# Finding the thickness of a hydrogen-capped film with (10-10) faces that gives SiC (wurtzite) a chosen band gap

We want to find the thickness of a hydrogen-capped film with (10-10) faces at which SiC (wurtzite) has a band gap of 3.496 eV, give or take 0.020 eV. The runs use HSE06@PBE in GPAW. Structural relaxation was done beforehand with PBEsol. We can run the calculation at 8, 10.7, 13.3 and 16 Å, and at no other setting.

At 8 Å, the first calculation gives 3.976 eV. Because the first run already sat at the end of the range and came out too high, every remaining setting lies on one side of it. We therefore continued with 13.3 Å and obtained 3.592 eV.

We moved in the right direction, but not far enough. The next run is at 16 Å, further on, and gives 3.499 eV. This meets the target of 3.496 eV within the tolerance, so no further runs are needed.